Sought: a crystal among 8 films with (010) faces with an ionisation energy of 5.98 eV, to within 0.07 eV. Calculations use HSE06@PBE in GPAW, one candidate after another. The structures used here had earlier been relaxed with r2SCAN. From earlier calculations, the band gap of every candidate is already known.

| candidate | crystal structure | film | band gap (eV) |
|---|---|---|---|
| InAgS2(010) | Pna2_1 | 16.3 Å | 1.93 |
| HfGeO4(010) | Cmmm | 9.9 Å | 2.71 |
| AlGa2InP4(010) | Cm | 7.8 Å | 2.45 |
| ZnSiAsP(010) | Cc | 11.6 Å | 1.44 |
| Zn2SnO4(010) | Pbam | 9.7 Å | 3.27 |
| Sr3P4(010) | Fdd2 | 4.3 Å | 2.03 |
| CdBiS2Br(010) | C2/m | 6.0 Å | 1.90 |
| InAlN2(010) | Cm | 5.0 Å | 1.80 |

Earlier results for films with (010) faces show that those with a larger band gap mostly have a higher ionisation energy, and this guides the choice. InAgS2(010) comes first. Its ionisation energy is 6.55 eV. That lies above the target. Choosing a smaller band gap leads to InAlN2(010), at 1.80 eV, which gives 5.96 eV. It is therefore the crystal that was sought, and no further candidates need checking.